**Screening crystals that contain antimony for a target maximum zone-centre phonon frequency without LO shift**

The question here is which of 14 crystals that contain antimony has a maximum zone-centre phonon frequency without LO shift of 102 cm⁻¹, within 10 cm⁻¹. The maximum zone-centre phonon frequency without LO shift is calculated one candidate at a time with PBEsol in CP2K 2026.2.

Earlier calculations provide the mean nearest-neighbour distance for every candidate, as summarised below.

| candidate | structure | mean nearest-neighbour distance (Å) |
|---|---|---|
| Pb2SbBr | P3m1 | 3.120 |
| Bi2SbS3 | P-3m1 | 2.925 |
| GaSb2As2P | Imm2 | 2.513 |
| CaCu4Sb12 | Im-3 | 2.735 |
| Al3SbAsP | P3m1 | 2.471 |
| CaRu4Sb12 | Im-3 | 2.697 |
| TiFeSb | half-Heusler | 2.570 |
| B4Sb3P | P-43m | 2.121 |
| GaSb | zinc blende | 2.674 |
| Al2GaInSb4 | P-42m | 2.708 |
| Au5Sb | R32 | 2.884 |
| AlInSbP | R3m | 2.500 |
| Ba4Sb3 | I-43d | 3.503 |
| GeBiSbTe4 | I-4m2 | 3.020 |

Among crystals that contain antimony, a larger mean nearest-neighbour distance has mostly gone together with a lower maximum zone-centre phonon frequency without LO shift in earlier results. The search uses this as a guide.

Starting with B4Sb3P, we obtain a maximum zone-centre phonon frequency without LO shift of 654 cm⁻¹. This is too high, so a crystal with a larger mean nearest-neighbour distance is next: Ba4Sb3, whose mean nearest-neighbour distance is 3.503 Å. It gives 103 cm⁻¹. This is the crystal that was looked for, so the search ends here.